This memo records a search for the strain along [010] under uniaxial stress at which Zr3GeO8 (Pmmm) has a minimum direct gap of 2.983 eV, within 0.007 eV, using HSE06@PBE in GPAW. Before these calculations, all structures had been relaxed with r2SCAN. Runs are available only at the following settings: 0, +1, +2 and +3 %.

At 0 %, the first result is 3.118 eV. The first run used an end setting of the range and the result was too high. Only settings on one side remain. The next run uses +2 %, which gives 3.027 eV. Drawing a straight line through the last two points puts the target near +3.0 %. The run at +3 %, the closest available setting, gives 2.985 eV. The result meets the target of 2.983 eV within tolerance. The search ends after three runs.